The question for this entry: at which uniaxial strain along z does the energy above the undeformed crystal of BaAg2GeS4 (I-42m) reach 1.9 meV/atom, within 0.2 meV/atom? We answer it with PBE calculations in the unnamed plane-wave code. Calculations can be done at -3, -2.25, -1.5 and -0.75 %, and at no other setting.

The first run, at -0.75 %, gives 0.2 meV/atom. The value so far is too low. Since the energy rises as the crystal is deformed further, the next setting to try is -2.25 %, which gives 1.8 meV/atom. That is close enough to 1.9 meV/atom to count, so the search ends after two runs.